Which of the crystals of space group P4/mmm that contain cobalt meets a target density

The task is to find which of 12 crystals of space group P4/mmm that contain cobalt has a density of 6.142 g/cm³, to within 0.300 g/cm³. Calculations with PBEsol in GPAW give the density of one candidate at a time.

The table below lists the mean atomic mass of each candidate, which is already known.

```
candidate  mean atomic mass (u)
MnCoPt6                  160.54
Fe2CoNi                   57.33
NbAl5Co4                  46.35
Fe2CoPt                   91.43
Co2Cu                     60.47
Fe2CoPd                   69.26
TiCdCo6C2                 53.79
CoNiSi4                   38.33
FeCo2Cu                   59.31
Co6WMo                    79.17
NbCo2Cu                   68.58
Al2CoRu                   53.49
```

The search draws on a trend among crystals of space group P4/mmm that contain cobalt: in earlier results, those with a higher mean atomic mass mostly show a higher density. For the first candidate, Co6WMo, the calculation gives 11.731 g/cm³. The value lies above the target, and NbAl5Co4, with a lower mean atomic mass of 46.35 u, comes next. The calculation yields 6.249 g/cm³. This crystal is the one the search looks for, so the search ends.